Among 12 indium-doped crystals, one is to be found whose maximum gap near the Fermi level equals 3.027 eV within a tolerance of 0.100 eV. The candidates are calculated one after another, with r2SCAN in the unnamed plane-wave code.

Earlier calculations give the distance to the site's neighbours of the candidates, which is tabulated below.

| candidate | crystal structure | defect | mean distance to neighbours (Å) |
|---|---|---|---|
| Al3Ga4As5P2 | R3m | In-doped, cell of 42 atoms | 2.586 |
| SiGeSnN4 | Pm | In-doped, cell of 28 atoms | 2.058 |
| SrSnB2O6 | R-3 | In-doped, cell of 40 atoms | 2.144 |
| Sr4SnO6 | R-3c | In-doped, cell of 44 atoms | 2.176 |
| ScZn3AlO6 | R3m | In-doped, cell of 44 atoms | 2.099 |
| ZnAg2SiS4 | Pc | In-doped, cell of 32 atoms | 2.638 |
| AlGa5N6 | Cm | In-doped, cell of 48 atoms | 2.105 |
| Ga2HgS4 | I-4 | In-doped, cell of 35 atoms | 2.567 |
| Mg5ZnSe6 | P4/mmm | In-doped, cell of 48 atoms | 2.820 |
| Mg2ZnO3 | P-3m1 | In-doped, cell of 48 atoms | 2.188 |
| Zn4SeS3 | P-43m | In-doped, cell of 32 atoms | 2.634 |
| ZrHf3O8 | P-42m | In-doped, cell of 48 atoms | 2.101 |

Earlier results for indium-doped crystals show that those with a larger distance to the site's neighbours mostly have a smaller maximum gap near the Fermi level. This is used to guide the choice of the next candidate.

The first candidate chosen is In-doped Ga2HgS4. Its maximum gap near the Fermi level is calculated as 1.923 eV.

As the result is too low, In-doped Mg2ZnO3 is taken next, its distance to the site's neighbours of 2.188 Å being smaller. The calculation gives 3.008 eV.

Since the target of 3.027 eV is met within the tolerance, this crystal is taken as the answer.